### Adjusting share of Se replaced by S to reach a target formation energy in SiSe2 (Ibam)

This search looks for the share of Se replaced by S that brings the formation energy of SiSe2 (Ibam) to -0.573 eV/atom within 0.020 eV/atom. All runs use PBE+D3(BJ) in the unnamed code. Runs are possible only at the following settings: 0, 25, 50, 75 and 100 %.

The first run, at 100 %, gives -0.745 eV/atom. Too low at the extreme setting means the remaining settings are all on one side. The next run uses 75 % and returns -0.651 eV/atom. A straight line through the last two runs reaches the target at about 54 %. The nearest available setting is 50 %, which gives -0.561 eV/atom. This lies within the tolerance, so the search ends here.